Among 10 crystals that contain cadmium, which one has an elastic constant C13 of 51.3 GPa, to within 3.0 GPa? Candidates are calculated one after the other with PBEsol in Quantum ESPRESSO 7.5. Values of the formation energy from earlier calculations are available for each candidate and are shown in the table below.

| candidate | structure | formation energy (eV/atom) |
|---|---|---|
| MgCdTe2 | P-4m2 | -0.592 |
| MgCdHgTe3 | P3m1 | -0.430 |
| Cd2HgF6 | P-3m1 | -1.909 |
| ZnCdTe2 | R3m | -0.360 |
| TiCdN2 | I-42d | -0.765 |
| Cd2GeO4 | I-42d | -1.382 |
| Cd6Te3Se2S | P3m1 | -0.443 |
| Cd3Te2S | P3m1 | -0.411 |
| SrCd2Sb2 | P-3m1 | -0.503 |
| CdZnS2 | P-4m2 | -0.710 |

Among crystals that contain cadmium, a higher formation energy has mostly been found together with a lower elastic constant C13 in earlier results, and the search is directed accordingly. For MgCdTe2, the first crystal considered, the calculation gives 33.4 GPa. Since the result falls short of the target, the next candidate should have a lower formation energy. TiCdN2, at -0.765 eV/atom, is selected and yields 131.0 GPa. A straight line through the last two results places the target at a formation energy of about -0.624 eV/atom. Of the remaining candidates, CdZnS2 comes closest, at -0.710 eV/atom, and gives 61.0 GPa. No candidate remains to be evaluated within the expected interval. The results obtained and the selection rule place the formation energy of the wanted crystal between -0.710 eV/atom and -0.592 eV/atom, and no untried candidate lies there. The nearest value found was 61.0 GPa, for CdZnS2.